This page records a search for the biaxial strain in the (0001) plane that gives GaCuSe2 (P6_3/mmc) a density of 5.115 g/cm³, within 0.030 g/cm³. All runs were made with PBEsol in GPAW 26.7.0. No settings other than -3, -1.5, 0, +1.5 and +3 % are accessible for the runs.

A first run at 0 % gives 5.373 g/cm³. It is known that stretching a crystal usually lowers its density. With the current value too high, the search was therefore moved to +3 %, which gave 5.118 g/cm³. Since the tolerance is satisfied, the search stops at this point, after two runs.